Goal: find a crystal among 14 crystals of three elements with an effective electron mass of 0.384 mₑ ± 0.030 mₑ. Each candidate gets its own HSE06 run in VASP. For each candidate, the minimum direct gap from earlier calculations is as follows.

<table>
<tr><th>candidate</th><th>structure</th><th>minimum direct gap (eV)</th></tr>
<tr><td>AlCuS2</td><td>R-3m</td><td>3.40</td></tr>
<tr><td>AlIn6Sb7</td><td>R3</td><td>0.56</td></tr>
<tr><td>MgCdSe2</td><td>P-4m2</td><td>2.46</td></tr>
<tr><td>GaBN2</td><td>R3m</td><td>4.86</td></tr>
<tr><td>InBN2</td><td>R3m</td><td>2.05</td></tr>
<tr><td>KNbO3</td><td>R3m</td><td>4.89</td></tr>
<tr><td>CdSiP2</td><td>I-42d</td><td>2.04</td></tr>
<tr><td>CsZnAs</td><td>P-6m2</td><td>1.13</td></tr>
<tr><td>MgGeN2</td><td>R-3m</td><td>1.95</td></tr>
<tr><td>In3As2P</td><td>I-4m2</td><td>0.70</td></tr>
<tr><td>YGaN2</td><td>R-3m</td><td>3.17</td></tr>
<tr><td>LaGaO3</td><td>cubic perovskite</td><td>5.02</td></tr>
<tr><td>YVO4</td><td>I4_1/amd</td><td>4.56</td></tr>
<tr><td>AlAgTe2</td><td>I-42d</td><td>2.07</td></tr>
</table>

Guide for the choice: in earlier results for crystals of three elements, those with a larger minimum direct gap mostly also have a larger effective electron mass.

1. Candidate 1 is In3As2P, with an effective electron mass of 0.041 mₑ.
2. The result is below the target, so the next candidate should have a larger minimum direct gap. AlAgTe2 has 2.07 eV and comes out at 0.140 mₑ.
3. That's too low, so next is a crystal with a larger minimum direct gap: AlCuS2, at 3.40 eV. It gives 0.390 mₑ.

That is the one. Finished after three runs.